We search for the strain along [100] under uniaxial stress that brings the transverse strain of GeSnO4 (Pmn2_1) to -0.3 % ± 0.1 %, using PET-OMAD-S in UPET 0.3.1. Only -2, -1, +1 and +2 % can be used as settings for the runs.

We start at -2 % and obtain 0.7 %.

Because a crystal that is stretched in one direction usually shrinks across it, a value that is too high points to -1 % as the next setting. That run gives 0.3 %.

A straight line through the last two runs reaches the target at about +0.5 %. The nearest available setting is +1 %, which gives -0.3 %.

The tolerance is met, and the search concludes.